The task is to find, among 14 crystals of space group C2/m, a crystal with a Debye temperature of 168 K, give or take 20 K. Calculations with PET-OMAD-S, carried out in UPET, are made for one candidate after another.

Each candidate's mean nearest-neighbour distance is available from earlier calculations, and the table that follows sets these values side by side.

| candidate | mean nearest-neighbour distance (Å) |
|---|---|
| Zn4TeSe2S | 2.55 |
| Hf3Ti2WN6 | 2.16 |
| HfTa4C5 | 2.22 |
| Sc2AlIn3N6 | 2.17 |
| AlNi | 2.44 |
| WMo6 | 2.71 |
| Cd3Pb9Te6Se4S2 | 2.99 |
| Na3Lu2YS6 | 2.73 |
| Y6GaInN8 | 2.35 |
| AlGa2Cu3O6 | 1.87 |
| SrCaCd4P4 | 2.68 |
| InCuTe2 | 2.82 |
| Sc3BiN4 | 2.21 |
| Sc4AlInN6 | 2.16 |

The choice of candidates is guided by what earlier results show for crystals of space group C2/m, namely that those with a larger mean nearest-neighbour distance mostly have a lower Debye temperature.

For the first candidate, Hf3Ti2WN6, the Debye temperature is found to be 530 K.

Being above the target, the result points toward a larger mean nearest-neighbour distance, so we calculate InCuTe2 (2.82 Å) and find 210 K.

If the last two results are joined by a straight line, the target falls at a mean nearest-neighbour distance of about 2.91 Å. The nearest candidate still available is Cd3Pb9Te6Se4S2, at 2.99 Å, with a result of 170 K.

With that, the search is over, since this crystal matches the target within the tolerance after three runs.